**Reaching a target transverse speed of sound for ScN (rock salt) by adjusting the share of Sc replaced by In**

Here is our question. At which share of Sc replaced by In does the transverse speed of sound of ScN (rock salt) reach 3.63 km/s, within 0.06 km/s? We answer it with PBEsol calculations in VASP 6.6.1. Only the following settings can be chosen for a run: 0, 25, 50, 75 and 100 %.

First we try 50 %. We obtain 4.30 km/s. The target is lower than this. With only one run, the direction is unknown. So we also calculate at 0 %, which yields 6.17 km/s. The last two runs define a straight line. That line hits the target near 68 %. We run at 75 %, the nearest setting, and obtain 3.80 km/s. The last step went the right way. It did not go far enough. So we continue to 100 %, which gives 3.51 km/s. No setting hits the target this time. The neighbours 75 % and 100 % give results on either side of 3.63 km/s. Neither is within the tolerance. The nearer one is 100 %, at 3.51 km/s. If we join the two results with a straight line, it reaches the target at about 90 %.